We seek the biaxial strain in the (0001) plane for which the mean nearest-neighbour distance of ZrTiSe2S2 (P3m1) equals 2.498 Å within 0.001 Å. The calculations are done with PBE+D3(BJ) using GPAW 26.7.0. Only the settings -4.5, -3, -1.5 and 0 % were available for the runs.

The starting point is 0 %. It gives 2.527 Å. The value obtained so far is too high. Since stretching a crystal usually moves its atoms apart, the search moves to -3 %. This run gives 2.506 Å. The last two runs suggest, on a straight line, a setting of about -4.1 %. The closest available choice is -4.5 %, which gives 2.498 Å. This is close enough to the target value of 2.498 Å. The search therefore ends.